A crystal is sought among 16 films that contain mercury whose ionisation energy lies within 0.04 eV of 6.31 eV. The candidates are calculated in turn with HSE06, run in VASP. The structures used here come from an earlier relaxation with PBEsol.

Earlier calculations have already determined the band gap of each candidate. These values are listed here.

| candidate | crystal structure | film | band gap (eV) |
|---|---|---|---|
| CdHgTeS(11-20) | R3m | 8.7 Å | 1.700 |
| ZnCdHgSe3(11-20) | P3m1 | 10.5 Å | 1.871 |
| ZnHgTeSe(11-20) | P3m1 | 8.6 Å | 1.922 |
| Mg5Zn3Hg2O10(001) | – | 11 Å, Hg at the surface | 0.802 |
| HgCdSe2(11-20) | P3m1 | 8.7 Å | 1.934 |
| CdHgSeS(11-20) | R3m | 8.5 Å | 1.908 |
| MgZnHgTe3(11-20) | P3m1 | 6.7 Å | 2.286 |
| CdHgS2(11-20) | P3m1 | 4.2 Å | 2.849 |
| MgHg2SeS2(11-20) | P3m1 | 8.4 Å | 2.117 |
| Hg3Te2Se(11-20) | P3m1 | 9.0 Å | 1.224 |
| CdHg2Te2S(010) | – | 14 Å, S at the surface | 0.828 |
| ScGaHgO4(11-20) | R3m | 8.3 Å | 2.882 |
| Hg2SeS(11-20) | P3m1 | 6.4 Å | 2.010 |
| ZnHgS2(11-20) | – | 8 Å, S at the surface | 2.428 |
| CdHg2Te3(010) | – | 14 Å, Te at the surface | 1.268 |
| CdHgTeSe(11-20) | – | 9 Å, Se at the surface | 1.421 |

For films that contain mercury, earlier results indicate that a larger band gap mostly goes with a higher ionisation energy. The search uses this relation.

The calculation for ZnCdHgSe3(11-20), the first candidate, gives an ionisation energy of 6.09 eV. A candidate with a larger band gap should bring the value up. The next one is MgHg2SeS2(11-20), whose band gap is 2.117 eV, and it gives 6.30 eV. The search ends here after two runs: this crystal meets the target.